### Finding the biaxial strain in the (111) plane that gives ScS (rock salt) a chosen density

This search looks for the biaxial strain in the (111) plane that gives ScS (rock salt) a density of 3.47 g/cm³, to within 0.01 g/cm³. Each run is a PBE calculation in VASP. The possible settings are 0, +1.5, +3 and +4.5 %. Values between them were not calculated.

The first run is made at +1.5 %. The result is 3.54 g/cm³. The last result was too high. In general, stretching a crystal usually lowers its density. This led to +4.5 % as the next setting, with a result of 3.44 g/cm³.

A straight line through the last two runs reaches the target at about +3.6 %. The nearest available setting is +3 %. It gives 3.49 g/cm³. Neither +3 % nor +4.5 % gives a result within the tolerance, although the target of 3.47 g/cm³ lies between them. They are neighbouring settings. The closer value, 3.49 g/cm³, belongs to +3 %. A straight line between the two results reaches the target at about +3.6 %.